# Search over pressure for a wanted density of LaAlO3 (R-3c)

For LaAlO3 (R-3c), the pressure was sought at which the density equals 6.86 g/cm³, within 0.02 g/cm³. The answer was obtained from PBEsol calculations in VASP 6.6.1. The settings at which runs are possible are limited to 0, 3, 6, 9 and 12 GPa.

The first run, at 12 GPa, gave 6.95 g/cm³. So far the value is too high. The next setting, 6 GPa, was picked on the side indicated by the fact that pressure raises the density, and it gave 6.77 g/cm³.

By a linear estimate through the last two runs, about 9.0 GPa would be needed. At 9 GPa, the nearest setting available, 6.86 g/cm³ was obtained. This agrees with the target of 6.86 g/cm³ within the tolerance. In total, three runs were made.